Which strain along [0001] under uniaxial stress gives the target mean nearest-neighbour distance for SiC (R3m)

Using VASP with PBEsol, I looked for the strain along [0001] under uniaxial stress at which the mean nearest-neighbour distance of SiC (R3m) came to 1.8919 Å, allowing a deviation of 0.0004 Å. Only the settings 0, +1.2, +2.4 and +3.6 % were available for runs, so I could not check anything in between.

My first run was at 0 %. It gave 1.8861 Å.

Since stretching a crystal usually moves its atoms apart and the current value was too low, the next run went to +2.4 %. That run gave 1.8918 Å.

That was within the tolerance of the target, so the search stopped there.